Matching a target formation energy within crystals that contain tungsten

The task is to find, among 9 crystals that contain tungsten, one with a formation energy of −0.18 eV/atom ± 0.02 eV/atom. The candidates are calculated one after another with PET-OMat-S in UPET. The table below gives the mean nearest-neighbour distance of every candidate, taken from earlier calculations.

```
candidate  structure  mean nearest-neighbour distance (Å)
WMoSi4          Cmme                                2.606
WMoC2           R-3m                                2.184
TiCo2W        P4/mmm                                2.591
TaNbWMo3        Cmm2                                2.754
Nb5V4W        P4/mmm                                2.756
W3Mo5N8           Cm                                2.175
TaNi6W         P-6m2                                2.526
MnWB2           Amm2                                2.039
Nb2PtIrW4         Pm                                2.601
```

For crystals that contain tungsten, earlier results indicate that a larger mean nearest-neighbour distance mostly goes with a higher formation energy. The search uses this relation. First, Nb5V4W is calculated, with a formation energy of 0.05 eV/atom. A candidate with a smaller mean nearest-neighbour distance should bring the value down. The next one is TaNi6W, whose mean nearest-neighbour distance is 2.526 Å, and it gives −0.18 eV/atom. Its result lies within the tolerance, so this is the crystal that was looked for.